## Search among beryllium-doped crystals for a target maximum gap near the Fermi level

Among 12 beryllium-doped crystals, we looked for a maximum gap near the Fermi level of 2.26 eV to within 0.10 eV, calculating one candidate at a time with PBEsol in the unnamed code. Each candidate's distance to the site's neighbours had been calculated earlier. These values are given below.

```
candidate,crystal structure,defect,mean distance to neighbours (Å)
GaSb,zinc blende,"Be-doped, cell of 32 atoms",2.45
GaN,wurtzite,"Be-doped, cell of 36 atoms",1.81
Al4Ga2As3P3,P3m1,"Be-doped, cell of 48 atoms",2.23
MgSiP2,I-42d,"Be-doped, cell of 40 atoms",2.26
ZnTe,zinc blende,"Be-doped, cell of 32 atoms",2.46
Ga2O3,C2/m,"Be-doped, cell of 40 atoms",1.69
CdS,zinc blende,"Be-doped, cell of 32 atoms",2.15
MgO2,Pa-3,"Be-doped, cell of 48 atoms",1.90
InB2N3,Cmc2_1,"Be-doped, cell of 48 atoms",1.76
AlGa3SbAsP2,Aem2,"Be-doped, cell of 32 atoms",2.24
ZnS,wurtzite,"Be-doped, cell of 36 atoms",2.14
BaInBO3F2,P-62c,"Be-doped, cell of 48 atoms",1.53
```

Among beryllium-doped crystals, a larger distance to the site's neighbours had mostly gone with a smaller maximum gap near the Fermi level in earlier results, and we chose candidates accordingly.

The first candidate was Be-doped CdS, and its maximum gap near the Fermi level came out as 1.15 eV. This was too low, so a crystal with a smaller distance to the site's neighbours came next: Be-doped MgO2, whose distance to the site's neighbours is 1.90 Å. It gave 3.92 eV. From a linear estimate through the last two results, the target lay near a distance to the site's neighbours of 2.05 Å. Of the candidates left, Be-doped ZnS came closest with 2.14 Å. It gave 2.28 eV. The result was within the tolerance, and the search ended with this crystal.